The question was at which pressure the volume per atom of Ga4SeS3 (P3m1) reached 20.346 Å³, within 0.090 Å³. We answered it with PET-OMat-S+D3(BJ) calculations in UPET 0.3.1. The available settings were 0, 1, 2 and 4 GPa. No others could be used.

First we tried 0 GPa. That gave 22.231 Å³. The current value was too high. The next step followed from the fact that pressure lowers the volume per atom. We chose 2 GPa. It gave 21.122 Å³. A straight line through the last two runs reached the target at about 3.4 GPa. The nearest available setting was 4 GPa. It gave 20.347 Å³. That fell within the tolerance. No further run was needed.

The table below lists all runs in the order they were made.

| pressure (GPa) | volume per atom (Å³) |
|---|---|
| 0 | 22.231 |
| 2 | 21.122 |
| 4 | 20.347 |